Tuning the work function of CoPdO2 (R-3m) through the thickness of a film with (10-10) faces

This search looks for the thickness of a film with (10-10) faces at which the work function of CoPdO2 (R-3m) equals 5.036 eV, with a tolerance of 0.040 eV. The calculations are done with r2SCAN in the unnamed code. Runs can be performed at 4.1, 5, 5.8 and 6.6 Å and at no other settings.

At 4.1 Å, the starting point, the result is 5.817 eV.

A value too high at the extreme setting leaves settings on one side only. Of these, 5 Å comes next. Its result is 5.801 eV.

Since the last change fell short of the target, the search goes further, to 6.6 Å. It yields 5.009 eV.

The target was 5.036 eV. This result is within the tolerance, so no further run is needed.